Tuning the mean nearest-neighbour distance of AlRu (CsCl type) by share of Ru replaced by Co

Calculations with r2SCAN in the unnamed plane-wave code are used to find the share of Ru replaced by Co that brings the mean nearest-neighbour distance of AlRu (CsCl type) to 2.55 Å, within 0.01 Å. Calculations can be done at 0, 25, 50, 75 and 100 % and at no other setting.

Starting at 75 %, the result is 2.49 Å.
The result falls short of the target, and a single run gives no direction. A second run at 25 % yields 2.56 Å.
The result lies close enough to 2.55 Å, so the search stops after two runs.
By interpolation between the runs, exactly 2.55 Å corresponds to about 32.1 %.